**Protocol: the pressure needed for a target volume per atom of Ga2B3P2N3 (Cm)**

At which pressure does the volume per atom of Ga2B3P2N3 (Cm) come to 9.7 Å³, within 0.1 Å³? I settle this with PBE calculations in VASP 6.6.1. The protocol allows runs at 0, 5, 10 and 15 GPa and at no other settings.

I start at 0 GPa. The result is 10.5 Å³. So far the value is too high. It is known that pressure lowers the volume per atom. I therefore choose 5 GPa as the next setting and obtain 10.2 Å³.

From a straight line through the last two results, I expect the target near 13.3 GPa. At 15 GPa, the nearest setting I can use, the result is 9.7 Å³. That meets the target of 9.7 Å³ within the tolerance, and the search ends after three runs.